**Search over thickness of a film with (111) faces for a given mean nearest-neighbour distance in IrSi2 (fluorite)**

For IrSi2 (fluorite), the thickness of a film with (111) faces that gives a mean nearest-neighbour distance of 2.4262 Å, within 0.0010 Å, is sought here with r2SCAN in VASP. Calculations can be carried out only at the following settings: 6.6, 9.8, 13.1 and 16.4 Å.

At 6.6 Å, the first run gives 2.4052 Å. With the first run at the end of the available range and its result too low, all remaining candidates lie on one side. 13.1 Å is tried next and gives 2.4281 Å.

Since the results at 6.6 Å and 13.1 Å bracket the target, 9.8 Å is tried next and gives 2.4257 Å. This meets the target of 2.4262 Å within the tolerance, and no further runs are needed after three runs.